Which of 12 crystals of space group I4/mmm has a density of 3.038 g/cm³, within 0.400 g/cm³? To answer this, I calculated the density of one candidate after another with PBE in CP2K.

I used the already known mean atomic masses of the candidates, collected in the following table.

```
candidate,mean atomic mass (u)
Ba4ZrHfTi2O12,55.34
LuRu2Si2,86.66
Li2PdI6,97.97
SrPb2F6,68.45
Co3NiSi8,38.35
Al4Rh3,59.52
Na2HgS2,62.14
Cu2Ir,106.44
LuOs2Si2,122.32
LuIr2Si2,123.12
SrC2,37.21
Y4Sb2O,87.88
```

I picked the next candidate using a trend seen in earlier results for crystals of space group I4/mmm, where those with a higher mean atomic mass mostly also have a higher density.

For the first candidate, SrPb2F6, the calculation gives 6.058 g/cm³. The value is above the target. Moving to a lower mean atomic mass, I calculated Co3NiSi8, whose mean atomic mass is 38.35 u, and found 4.935 g/cm³. Since the result exceeds the target, the next candidate has a lower mean atomic mass. I took SrC2 (37.21 u) and obtained 3.179 g/cm³. The search therefore ends here, with this crystal as the one sought.